# Searching crystals of space group Fm-3m for a target longitudinal speed of sound

The aim is to find, among 8 crystals of space group Fm-3m, one with a longitudinal speed of sound of 3.77 km/s, to within 0.20 km/s. Candidates are calculated one after another with AM05, using SIESTA 5.4.2.

The table below collects the volume per atom for every candidate, as found in earlier calculations.

```json
[
  {"candidate": "Sr2TiSnO6", "volume per atom (Å³)": 12.8},
  {"candidate": "K2TaSbO6", "volume per atom (Å³)": 12.8},
  {"candidate": "Cs2CrF6", "volume per atom (Å³)": 19.9},
  {"candidate": "CsRbCd2Br6", "volume per atom (Å³)": 34.2},
  {"candidate": "Ba2NbAlO6", "volume per atom (Å³)": 12.6},
  {"candidate": "RbKCd2F6", "volume per atom (Å³)": 17.5},
  {"candidate": "Ba2TaAlO6", "volume per atom (Å³)": 12.7},
  {"candidate": "Cs2PtF6", "volume per atom (Å³)": 20.6}
]
```

For crystals of space group Fm-3m, earlier results suggest that volume per atom and longitudinal speed of sound move in opposite directions: a larger volume per atom usually means a lower longitudinal speed of sound. This is how the candidates are chosen.

The first candidate is Sr2TiSnO6, with a longitudinal speed of sound of 7.33 km/s. Too high, so a larger volume per atom is wanted next. Cs2CrF6, with 19.9 Å³, gives 2.28 km/s. From the last two results, a straight line meets the target at a volume per atom of roughly 17.8 Å³. Among those left, RbKCd2F6 is nearest with 17.5 Å³, and its result is 4.45 km/s. The runs are finished, with no crystal reaching the target. The search rule and the results collected so far suggest a volume per atom between 17.5 Å³ and 19.9 Å³. Among the candidates not yet tried, none falls between these two values. The best result came from RbKCd2F6, at 4.45 km/s.